The target was a minimum direct gap of 4.07 eV, within 0.02 eV, for ZrO2 (P2_1/c), to be reached by choosing the biaxial strain in the (001) plane. The calculations were done with PBE in GPAW. The structures used here had first been relaxed with PBEsol. The calculations could be set up only at the following settings: -4.5, -3, -1.5 and 0 %.

The starting point was 0 %, where the value came out as 3.71 eV. The value from the first run, made at the edge of the available settings, was too low. This left settings on one side only. -1.5 % came next and gave 3.77 eV. The last step went the right way but not far enough, so the next run was at -3 %, further on. It gave 4.02 eV. Continuing the same way, the next run was made at -4.5 %, giving 4.14 eV. Between the adjacent settings -4.5 % and -3 %, the result passed through 4.07 eV without either value landing within the tolerance. The recorded best was -3 %, with 4.02 eV. On a straight line between the two results, the target would be reached at about -3.6 %.

The runs described above are collected in the table below, in the order in which they were performed.

| strain (%) | minimum direct gap (eV) |
|---|---|
| 0 | 3.71 |
| -1.5 | 3.77 |
| -3 | 4.02 |
| -4.5 | 4.14 |